Goal: among 16 crystals that contain ruthenium, one with a density of 9.941 g/cm³, within 0.200 g/cm³. Candidates run one by one with PBE in VASP 6.6.1.

Mean atomic mass is known for all candidates and listed here:

| candidate | mean atomic mass (u) |
|---|---|
| NiCuRu (I4mm) | 74 |
| AlRuO3 (cubic perovskite) | 35 |
| NiRu (Cmmm) | 80 |
| CoPtRuSi6 (Cmcm) | 58 |
| Al7Co2Cu3Ru2 (P4mm) | 50 |
| La2MnRuSi2 (P-4m2) | 82 |
| Sr2HfRuO6 (P4/mmm) | 55 |
| Hf2NiRu (Cmmm) | 129 |
| CrRuN2 (P3m1) | 45 |
| Hf2RuN3 (P-3m1) | 83 |
| Cr6CoRuN2 (P4/mmm) | 50 |
| TaCu2Ru (P4/mmm) | 102 |
| Ni2Ru3 (Immm) | 84 |
| ZrRuMo4N6 (P3m1) | 55 |
| CoRu (P-3m1) | 80 |
| Co3Ni2Ru (P-3m1) | 66 |

The choice is guided by earlier results for crystals that contain ruthenium: where the mean atomic mass is higher, the density is mostly higher.

Run 1 is Co3Ni2Ru, with density at 9.484 g/cm³. That is too low, so the next candidate has a higher mean atomic mass: NiCuRu, with 74 u. It gives 10.013 g/cm³. This is the crystal sought, found after two runs.